Question: at which share of Si replaced by Sn does the volume per atom of Si3Ge3N8 (Pm) reach 12.159 Å³, within 0.200 Å³? Answered by calculations with MACE-MPA-0 in MACE. Only the following settings are open for runs: 0, 33.3, 66.7 and 100 %.

Run 1, at 0 %, gives 11.580 Å³.

The starting setting was the end of the available range, and its value was too low. The search can move in one direction only. Next: 33.3 %, giving 12.605 Å³. Between 0 % and 33.3 % there is no further setting, and the target 12.159 Å³ lies between their results without either being within tolerance. Nearest result: 12.605 Å³, from 33.3 %. Estimated crossing by straight line: about 19 %.